Looking for a crystal with a chosen transverse speed of sound among crystals of space group Fm-3m that contain oxygen

In this part I wanted to find out which of 9 crystals of space group Fm-3m that contain oxygen has a transverse speed of sound of 4.01 km/s, within 0.04 km/s. I calculated the transverse speed of sound for one candidate at a time with PET-OMAD-S in UPET 0.3.1. The table below lists the mean atomic mass of each candidate, which was already known.

| candidate | mean atomic mass (u) |
|---|---|
| Sr6TiO8 | 47 |
| Ba2HfTiO6 | 60 |
| K2TaNbO6 | 45 |
| AgW2O6 | 64 |
| Ba2TiNbO6 | 51 |
| Rb2TaNbO6 | 54 |
| Ba2ZnTeO6 | 56 |
| Rb2NbBiO6 | 57 |
| Ba2YBiO6 | 67 |

Among crystals of space group Fm-3m that contain oxygen, a higher mean atomic mass mostly goes with a lower transverse speed of sound, according to earlier results. This helped me decide which candidate to try. For Rb2NbBiO6, the first candidate, I got a transverse speed of sound of 3.71 km/s. To bring the result up, I went to Ba2TiNbO6, which has a lower mean atomic mass (51 u). Its result was 3.99 km/s. This crystal is the one I was looking for, so the search ended there.